**Finding the biaxial strain in the (001) plane that gives GaAlAs2 (P-4m2) a target volume per atom**

For GaAlAs2 (P-4m2), we search for the biaxial strain in the (001) plane that gives a volume per atom of 21.69 Å³ within 0.06 Å³, using PET-OMAD-S in UPET. Runs exist only at the following settings: -4.5, -3, -1.5 and 0 %.

A first run at 0 % returns 22.82 Å³. The value so far is too high. Since stretching a crystal usually gives it more volume, the search moves to -1.5 %, which gives 22.47 Å³. A linear estimate from the last two runs puts the target near -4.8 %. We run at -4.5 %, the closest setting available, and obtain 21.72 Å³. That matches the target of 21.69 Å³ within the tolerance, and the search ends after three runs.